Our question is at what biaxial strain in the (001) plane the volume per atom of WSi2 (I4/mmm) reaches 13.707 Å³, allowing a tolerance of 0.020 Å³. To answer it, we run calculations with MACE-MPA-0 in MACE. Only -1, -0.5, 0, +0.5 and +1 % are available as settings for the runs, and any answer must be chosen from among them.

A first run at 0 % gives us 13.511 Å³. Because the current value is too low, we need to push it the other way. Here a basic physical fact helps: stretching a crystal usually gives it more volume. Following it, we choose +0.5 % and obtain 13.616 Å³. If we draw a straight line through the two most recent results, it meets the target near +0.93 %. We therefore run at +1 %, the closest available setting, and get 13.718 Å³. With 13.718 Å³ at +1 %, we have reached the target of 13.707 Å³. The search took three runs.

Before moving on, let us collect the runs we have just described in one table, keeping the order in which they were done.

| strain (%) | volume per atom (Å³) |
|---|---|
| 0 | 13.511 |
| 0.5 | 13.616 |
| 1 | 13.718 |